Determination of the biaxial strain in the (001) plane at which InN (rock salt) reaches a target density

The question is at which biaxial strain in the (001) plane the density of InN (rock salt) equals 8.471 g/cm³, to within 0.010 g/cm³. It is answered by LDA calculations carried out in CP2K. Runs are available only at the following settings: -0.75, 0, +0.75 and +1.5 %.

Run 1, at 0 %: 8.625 g/cm³. The current result is too high. It is known that stretching a crystal usually lowers its density. Accordingly, +1.5 % is chosen next. Result: 8.477 g/cm³. At +1.5 %, with 8.477 g/cm³, the condition is fulfilled, and the search ends after two runs.